Finding a target shear modulus among crystals of space group Im-3m

Among 13 crystals of space group Im-3m, which one has a shear modulus of 23 GPa to within 4 GPa? We calculate the shear modulus with r2SCAN in the unnamed plane-wave code, taking one candidate at a time. As a starting point, earlier calculations supply the mean nearest-neighbour distance of each candidate, summarised below.

| candidate | mean nearest-neighbour distance (Å) |
|---|---|
| Nb3W5 | 2.781 |
| Li4Mg3Bi | 2.975 |
| Y4In3Cu | 3.207 |
| K4I3Cl | 3.630 |
| Sc4AlRu3 | 2.803 |
| Al4Rh3Ru | 2.577 |
| W3MoO12 | 1.897 |
| Th4As3P | 3.143 |
| Sc4Al3Ru | 2.882 |
| Al4NiRu3 | 2.559 |
| Al4CoRu3 | 2.556 |
| Al3GaCo4 | 2.449 |
| La4MgZn3 | 3.293 |

Among crystals of space group Im-3m, a larger mean nearest-neighbour distance mostly goes with a lower shear modulus, as earlier results show. This tells us which candidates to try first.

The search opens with Al4Rh3Ru, which gives 127 GPa.

This is too high, so the next candidate should have a larger mean nearest-neighbour distance. We take K4I3Cl, with a mean nearest-neighbour distance of 3.630 Å, and obtain 8 GPa.

If the value changed linearly with the mean nearest-neighbour distance, the target would lie at about 3.497 Å. Of the candidates still open, La4MgZn3 (3.293 Å) is the closest, and it gives 25 GPa.

Since the result falls within the tolerance, the search ends with this crystal.